## Setting the minimum optical phonon frequency of MoP (WC type) through the biaxial strain in the (0001) plane

The goal is a minimum optical phonon frequency of 381.16 cm⁻¹ for MoP (WC type), within 2.00 cm⁻¹. We look for the biaxial strain in the (0001) plane that gives it. The runs use PET-OMat-S in UPET. There are runs at -1.2, 0, +1.2 and +2.4 %. Those are the only settings we can use.

The search begins at +1.2 %, which gives 358.73 cm⁻¹.

We are below the target. To learn which way to move, we run at +2.4 %. The result is 344.93 cm⁻¹.

Use the last two points for a linear estimate. That gives about -0.8 %. The available setting nearest to it is -1.2 %, with 380.42 cm⁻¹.

This meets the target 381.16 cm⁻¹ within the tolerance. No more runs are needed.